Which of the crystals that contain titanium has the minimum direct gap we are after

Which of the 12 crystals that contain titanium has a minimum direct gap of 2.4 eV, give or take 0.1 eV? I checked one candidate at a time with PBEsol calculations in GPAW 26.7.0. These calculations start from structures that had already been relaxed with PBE+D3(BJ).

The table gives the mean atomic mass, known beforehand, for each candidate.

```
candidate   structure  mean atomic mass (u)
TiSn2Se2S4      P-3m1                 63.50
HfTiGe2O8        Pmm2                 41.63
TiSnSeS3         P3m1                 56.95
ZrTiS4           P3m1                 44.56
TiCl4            P2/c                 37.93
TiH2Br2          Cmmm                 41.94
HfTiS4           P3m1                 59.10
Ti2BrN2F         Pmm2                 37.11
TiBr2Cl2         Cmmm                 55.71
TiHgBi2O6        P4mm                 76.24
TiZnO3           C2/m                 32.25
TiBr2F2          Cmmm                 49.13
```

The guide here was a trend from earlier results for crystals that contain titanium, in which a higher mean atomic mass mostly comes with a smaller minimum direct gap.

TiZnO3 came first and gave 3.0 eV.

The value was above the target. Going to a higher mean atomic mass meant HfTiGe2O8, at 41.63 u, which gave 2.1 eV.

Going by a straight line through the last two results, a mean atomic mass of about 38.50 u should hit the target. That made TiCl4, with 37.93 u, the next choice, and it gave 2.4 eV.

That puts it within the tolerance, so I stopped the search with this crystal.